This search looks for the pressure that brings the lattice parameter b of ZrTi3Si4 (Pm) to 3.587 Å, to within 0.002 Å, using LDA calculations in VASP. The set of permitted settings is limited to 0, 2, 4 and 8 GPa.

At 0 GPa, the first run yields 3.636 Å.

The result is too high, and because pressure usually shortens the lattice parameters, the search moves to 2 GPa. This run gives 3.623 Å.

A straight line through the last two runs reaches the target at about 7.5 GPa. The nearest available setting is 8 GPa, which gives 3.587 Å.

With this result inside the tolerance, the workflow finishes after three runs.